Which of 13 crystals that contain silicon has a minimum direct gap of 2.5 eV, to within 0.2 eV? We calculate the minimum direct gap for one candidate at a time, using PBEsol in VASP. Earlier calculations provide the following values of the mean nearest-neighbour distance for the candidates.

```
candidate         mean nearest-neighbour distance (Å)
Zr2SiSnO8 (Pmmm)                               1.9643
TiSiO4 (Imm2)                                  1.6683
InSiP (R3m)                                    2.4170
MgSiN2 (I-42d)                                 1.8397
Si3Ge5 (Pmm2)                                  2.4036
ZrSi2C3 (I-4m2)                                1.9538
SnSiO4 (R-3m)                                  1.6877
Si5Sn7 (C2)                                    2.5376
TiSiC2 (Cm)                                    1.9267
ZnAl2SiN4 (Pm)                                 1.8131
ZrSi2GeO8 (P3)                                 1.6595
Li8SiO6 (P6_3cm)                               1.8415
LiSiBO4 (I-4)                                  1.5747
```

In earlier results for crystals that contain silicon, the mean nearest-neighbour distance and the minimum direct gap mostly move in opposite directions, with a larger mean nearest-neighbour distance going with a smaller minimum direct gap. This tells us which candidate to pick.

1. We begin with TiSiO4, which gives a minimum direct gap of 4.0 eV.
2. We are above the target, so we go to TiSiC2, whose mean nearest-neighbour distance is larger at 1.9267 Å. This gives 0.8 eV.
3. The last two results define a straight line that reaches the target at a mean nearest-neighbour distance of about 1.7894 Å. ZnAl2SiN4, with 1.8131 Å, is the closest of the remaining crystals, and it gives 2.4 eV.

That is close enough to the target of 2.5 eV, so the search ends with this crystal.